The goal is the share of V replaced by Ta at which V3Mn3Sn2 (P-6m2) has a lattice parameter c of 4.38 Å, to within 0.01 Å. Each run uses PBEsol in VASP. Only 0, 33.3, 66.7 and 100 % are open to calculation.

The first run, at 0 %, gives 4.31 Å. The result is too low, and the first run sat at the edge of the range. So only one direction is left. Running 33.3 % gives 4.38 Å. That is within the tolerance, so no further run is needed. Total: two runs.